Solving for the pressure at which TaNbP2 (P-6m2) reaches a target lattice parameter c

We seek the pressure at which TaNbP2 (P-6m2) has a lattice parameter c of 6.60 Å, within 0.01 Å. The calculations use r2SCAN+rVV10 in the unnamed plane-wave code. The available settings are 0, 4, 8 and 16 GPa. No others can be used.

A run at 0 GPa comes first. It returns 6.64 Å. The value so far is too high. We know that pressure usually shortens the lattice parameters. The next setting is therefore 4 GPa. It gives 6.62 Å. A linear estimate puts the target at about 8.0 GPa. The closest setting we can use is 8 GPa. This yields 6.60 Å. That lies within the tolerance. The search took three runs.